This search looks for the biaxial strain in the (001) plane at which TaIrTe4 (Pmn2_1) has a density of 9.38 g/cm³, within 0.02 g/cm³. Each run uses MACE-MPA-0+D3(BJ) in MACE. Runs are available only at -2, -1, 0, +1 and +2 %.

The first setting is -1 %. It gives 9.60 g/cm³. The last result was too high. The next setting was chosen on the side indicated by a known effect. That effect is that stretching a crystal usually lowers its density. With +1 %, the value is 9.39 g/cm³. This value lies close enough to the target of 9.38 g/cm³. The search is complete.